## Selection of a candidate from crystals that contain barium on the basis of band gap

The aim of this search is to identify, among 9 crystals that contain barium, one whose band gap equals 3.4 eV to within 0.2 eV. Each candidate was calculated individually with VASP at the HSE06 level. The following table lists, for each candidate, the volume per atom established in earlier calculations.

| candidate | volume per atom (Å³) |
|---|---|
| Ba3CdO4 (Amm2) | 20.1 |
| Ba2LuRuO6 (Fm-3m) | 14.2 |
| BaNaVF6 (P312) | 16.6 |
| Ba2HfTiO6 (P4mm) | 13.6 |
| Ba2ZrHfO6 (Fm-3m) | 14.6 |
| Ba2Ca2BiAsS (I4mm) | 34.3 |
| Ba3Se2S (Immm) | 35.2 |
| BaGeF6 (R-3m) | 14.1 |
| BaTiSe3 (cubic perovskite) | 25.4 |

Earlier results for crystals that contain barium show that those with a larger volume per atom mostly have a smaller band gap, and this trend was used to guide the choice of candidates. We began with Ba2ZrHfO6, obtaining a band gap of 4.9 eV. As the result exceeds the target, we turned to Ba3CdO4, whose volume per atom is larger (20.1 Å³). The calculated value is 1.6 eV. A linear estimate from the two most recent results places the target near a volume per atom of 17.1 Å³. The nearest remaining candidate is BaNaVF6, with 16.6 Å³, which yields 3.7 eV. The search ended without success. Judging from the values already computed and from the rule by which candidates were chosen, a suitable crystal would have its volume per atom in the range 16.6 Å³ to 20.1 Å³. No remaining candidate meets this condition. Of those calculated, BaNaVF6 came closest, at 3.7 eV.